Searching crystals of space group R3c that contain oxygen for a target band gap

The band gap of 10 crystals of space group R3c that contain oxygen is not yet known. One with 3.210 eV, within 0.200 eV, is wanted. They are calculated one at a time with PBE in FLEUR. The crystal structures used here were relaxed beforehand with LDA. For all candidates the mean atomic mass is known in advance.

\begin{tabular}{lr}
\hline
candidate & mean atomic mass (u) \\
\hline
LuGaO3 & 58.5 \\
ScInO3 & 41.6 \\
TiIrO3 & 57.6 \\
ScAlO3 & 24.0 \\
LiNbO3 & 29.6 \\
AlGaO3 & 28.9 \\
GaInO3 & 46.5 \\
TiRuO3 & 39.4 \\
GaBiO3 & 65.3 \\
YScO3 & 36.4 \\
\hline
\end{tabular}

Earlier results on crystals of space group R3c that contain oxygen give a trend. Where the mean atomic mass is higher, the band gap is mostly smaller. The choice of candidate follows it.

The search starts with LuGaO3. The result is 3.799 eV. This is above the target. A candidate with a higher mean atomic mass is needed, and GaBiO3 (65.3 u) is chosen. It gives 3.118 eV. This crystal is the one sought. No further candidates need checking.